We searched for the share of Ge replaced by Sb that brought the lattice parameter c of GeSn (wurtzite) to 7.255 Å, within 0.020 Å, using PBE calculations performed with VASP. The grid of settings comprised 0, 5.56, 12.5 and 25 % only.

Starting at 12.5 %, we obtained 7.299 Å. A second run was needed to determine the direction, because the value was too high. At 5.56 % it gave 7.190 Å. Although the target of 7.255 Å fell between the results of the adjacent settings 5.56 % and 12.5 %, neither was within the tolerance. The nearest result was 7.299 Å, obtained with 12.5 %. Interpolating linearly gave an estimate of about 9.7 % for the target.